### Which of the crystals that contain titanium has the wanted mean nearest-neighbour distance

Which of these 14 crystals that contain titanium has a mean nearest-neighbour distance of 2.141 Å, within 0.040 Å? We find out by calculating one candidate after another with MACE-MPA-0 in MACE. The table lists the known mean atomic mass of each candidate.

| candidate | mean atomic mass (u) |
|---|---|
| Ti5Nb (Cm) | 55 |
| BaTiO3 (I4/m) | 47 |
| Ba2TiO4 (I4/mmm) | 55 |
| Sc2TiSiO7 (Cm) | 25 |
| Ti4AlSi3 (Pm) | 38 |
| ZrTi (C2/m) | 70 |
| TiAg (CsCl type) | 78 |
| TiTaRu4 (F-43m) | 106 |
| TiAlMoC (P6_3mc) | 46 |
| Ti2MnPbO6 (P4/mmm) | 45 |
| TiInO3 (cubic perovskite) | 42 |
| MgTiO3 (R-3c) | 24 |
| TiZn2SiO6 (R3) | 30 |
| Ti3Ni5 (Amm2) | 55 |

Earlier results for crystals that contain titanium show that those with a higher mean atomic mass mostly have a larger mean nearest-neighbour distance. That guides the choice here. First candidate: ZrTi. Its mean nearest-neighbour distance comes out at 2.961 Å. Too high. So next a crystal with a lower mean atomic mass: MgTiO3, whose mean atomic mass is 24 u. It gives 1.979 Å. A linear estimate puts the required mean atomic mass at about 32 u. Among the remaining crystals TiZn2SiO6, at 30 u, is nearest. Its result is 1.868 Å. The result for TiZn2SiO6 moved away from the target, against the rule of thumb. So the mean atomic mass is not all that counts. The search goes on. Since that is too low, we pick a crystal with a higher mean atomic mass, namely TiAlMoC at 46 u. It gives 2.259 Å. A straight line through the last two results puts the target at a mean atomic mass of about 41 u. Of the candidates left, TiInO3 comes nearest, at 42 u, and gives 2.132 Å. This is the crystal that was sought, with a value matching 2.141 Å.